**Finding the share of Zr replaced by W at which ZrO2 (P2_1/c) reaches a target volume per atom**

The goal is a volume per atom of 11.50 Å³ for ZrO2 (P2_1/c), within 0.09 Å³, by adjusting the share of Zr replaced by W. The runs below were done with r2SCAN in VASP. Of all the settings one might want, only 0, 25, 50, 75 and 100 % can actually be computed.

A first run at 75 % comes out at 10.63 Å³.

Too low so far. To see which way the value moves, a second run at 50 % is needed, and it gives 11.11 Å³.

From a straight line through the two most recent results, the target should be at about 30 %. The run at 25 %, as close as possible to that, gives 11.47 Å³.

This result is close enough to 11.50 Å³, and the search ends after three runs.